The runs below search 10 crystals that contain rubidium for one whose minimum direct gap is 2.134 eV, allowing 0.300 eV either way. Each run covers one candidate and uses HSE06 in Quantum ESPRESSO. All crystal structures in this set come from an earlier relaxation with r2SCAN. The table below lists the mean atomic mass of each candidate, which was known before the search began.

```
candidate                  mean atomic mass (u)
RbS3Br (R3m)                              52.31
RbCdP (P4/nmm)                            76.28
Rb2KScF6 (I4/m)                           36.90
RbClO3 (R3m)                              33.78
Rb2NaScF6 (Fm-3m)                         35.29
RbBr (rock salt)                          82.69
RbBrO3 (R3m)                              42.67
RbAu (CsCl type)                         141.22
RbMgF3 (cubic perovskite)                 33.35
CsRb2ScF6 (I4/m)                          46.28
```

Within crystals that contain rubidium, previous results show an opposite trend between the two properties: as the mean atomic mass increases, the minimum direct gap mostly decreases. The next candidate is chosen with this in mind. The first candidate is Rb2KScF6, and its minimum direct gap comes out as 8.838 eV. To bring the result down, the search picks a crystal with a higher mean atomic mass: RbBr (82.69 u). It gives 5.327 eV. Too high, so the next choice is RbAu, whose mean atomic mass is higher (141.22 u). The result is 1.954 eV. This is the crystal that was looked for, found after three runs.